Which of 9 crystals that contain carbon has an effective hole mass of 1.71 mₑ, within 0.09 mₑ? The effective hole mass is calculated for one candidate at a time, with MS2 in VASP. Before these calculations, the geometries were relaxed with PBEsol. The following table gives the minimum direct gap of each candidate. All values come from earlier calculations.

```
candidate  structure  minimum direct gap (eV)
Si4PbC5          I-4                     2.66
TiSiC2           R3m                     1.56
CaCO3           R-3c                     5.77
MgCO3           R-3c                     6.13
BPC2            Pmm2                     1.29
TiSiC2          P3m1                     1.29
Si4GeC5          I-4                     2.37
ZnCO3           R-3c                     4.90
CdCO3           R-3c                     4.05
```

Known trend for crystals that contain carbon: minimum direct gap and effective hole mass mostly rise together. The choice of candidates follows this.

The search starts with CaCO3, which gives 2.71 mₑ. That is too high. Next comes a crystal with a smaller minimum direct gap: ZnCO3, at 4.90 eV. It gives 1.69 mₑ. This is the crystal that was looked for. The search ends here.